Calculations with SevenNet-l3i5 in SevenNet 0.13.0 were used to find the pressure at which the volume per atom of BaZrAl2O6 (R32) is 11.125 Å³, within 0.040 Å³. Only 0, 4, 8 and 12 GPa can be run, and nothing in between.

A first run at 8 GPa yields 10.635 Å³. The last value is too low, and pressure lowers the volume per atom. The next setting is therefore 4 GPa, with a result of 10.873 Å³.

From a linear estimate the target lies at about -0.2 GPa, so next is 0 GPa, the closest available. It gives 11.144 Å³. That is close enough to 11.125 Å³ to be within the tolerance, so no further runs are needed.